## A crystal with the wanted minimum direct gap among crystals that contain indium

This report tracks a search among 10 crystals that contain indium for a minimum direct gap of 2.266 eV within 0.090 eV, using HSE06 in the unnamed code, one candidate per run. Relaxation of the structures was done earlier, with r2SCAN. Each candidate's mean atomic mass is known beforehand:

| candidate | structure | mean atomic mass (u) |
|---|---|---|
| LaInSe3 | Pnma | 98.13 |
| Sc3InN4 | Pmm2 | 38.21 |
| AlGa3InN5 | R3m | 42.10 |
| GaInO3 | P6_3/mmc | 46.51 |
| AlIn4Sb5 | Cm | 109.51 |
| GaIn3Cd2O8 | R-3m | 54.79 |
| Ga5InSb6 | P3m1 | 99.50 |
| Ga3In2As2P3 | R3m | 68.16 |
| GaIn4As2P3 | Imm2 | 77.18 |
| InTe | I4/mcm | 121.21 |

For crystals that contain indium, earlier results link a higher mean atomic mass mostly to a smaller minimum direct gap. The next candidate is chosen accordingly.

1. InTe comes first and gives 0.378 eV.
2. The result is below the target, so the next candidate has a lower mean atomic mass. Ga3In2As2P3, at 68.16 u, gives 0.974 eV.
3. The value falls short, so we choose a lower mean atomic mass. Sc3InN4, with 38.21 u, gives 2.480 eV.
4. A linear estimate from the last two results places the target near a mean atomic mass of 42.47 u. The closest remaining candidate is AlGa3InN5, at 42.10 u, which gives 1.940 eV.

The search has ended without a match. The results so far and the search rule put the wanted mean atomic mass between 38.21 u and 42.10 u, but no untried candidate falls in that range. The closest result came from Sc3InN4, with 2.480 eV.